The goal here is to find, among 11 crystals of space group P-4m2 that contain carbon, one with a mean nearest-neighbour distance of 2.295 Å, within 0.020 Å. Candidates were calculated one after another with LDA in GPAW. Below are the candidates with their mean atomic mass, a property known in advance.

```
candidate  mean atomic mass (u)
ScGaCdC2                  50.22
SiPb2C                   113.62
SiGe2C                    46.34
Si5C3                     22.06
Si2GeC                    35.20
Si3C                      24.07
ScGaCuC2                  40.45
Si7C                      26.08
CaScGaC2                  35.76
SiSnC2                    42.70
TiSiC2                    24.99
```

The choice is guided by earlier results for crystals of space group P-4m2 that contain carbon. In these, crystals with a higher mean atomic mass mostly also have a larger mean nearest-neighbour distance.

1. The first candidate is Si7C, whose mean nearest-neighbour distance comes out at 2.200 Å.
2. That is too low, so a crystal with a higher mean atomic mass comes next: ScGaCuC2, with a mean atomic mass of 40.45 u. It gives 2.172 Å.
3. The result for ScGaCuC2 moved away from the target, against the rule of thumb, so the mean atomic mass is not all that matters. The search continues. Since the value is too low, the next candidate should have a higher mean atomic mass. That is ScGaCdC2, at 50.22 u, and it yields 2.285 Å.

This crystal meets the target of 2.295 Å and is the one we wanted. The search took three runs.